Calculations with r2SCAN, performed in the unnamed plane-wave code, were used to establish at which biaxial strain in the (0001) plane the band gap of Zn2GeSnO6 (R3) came to 2.01 eV within a tolerance of 0.01 eV. Only the settings 0, +1, +2 and +3 % were accessible to the calculations.

At +1 %, the initial calculation yielded 2.11 eV. The value was above the target. To establish the direction of change, a second run was made at +3 %, and it gave 1.90 eV.

The last two results, joined by a straight line, pointed to roughly +2.0 %. Since +2 % was the nearest available setting, the run was made there, giving 2.01 eV. As this was within the tolerance, the search stopped at that point.